Sought here is the pressure that gives Mg4ZnCdO6 (P2/m) a band gap of 2.892 eV within 0.020 eV. The values come from PBEsol+D3 in GPAW. Structures used here were relaxed beforehand with PBEsol. At settings other than 0, 4, 8, 12 and 16 GPa, no runs can be done.

At 0 GPa, the first run gives 2.420 eV. With the first run at a limit of the range and its value too low, the remaining choices all lie on one side. The run at 8 GPa yields 2.671 eV.

From the last two results, a straight line suggests roughly 15.0 GPa. The nearest choice is 16 GPa, which gives 2.891 eV. This falls within the tolerance, so the search for 2.892 eV ends with three runs.